# Finding the thickness of a hydrogen-capped film with (110) faces that gives GeSn (zinc blende) a set ionisation energy

The ionisation energy of GeSn (zinc blende) depends on the thickness of a hydrogen-capped film with (110) faces. We look for the setting that gives 4.626 eV, within 0.020 eV. Each run uses rev-vdW-DF2 in VASP. All structures are first relaxed with PBE. Only then do we compute the values. Our data set gives results at 4.4, 6.6, 8.8 and 11 Å only.

The search starts at 6.6 Å, with a result of 4.806 eV.
The value is too high. One run does not show which way to go, so we try 4.4 Å. It gives 5.070 eV.
This moves away from the target. So the next run uses 8.8 Å, in the opposite direction. It yields 4.684 eV.
One step more in the same direction: 11 Å. The result is 4.623 eV.
The result is within the tolerance, so no further run is needed.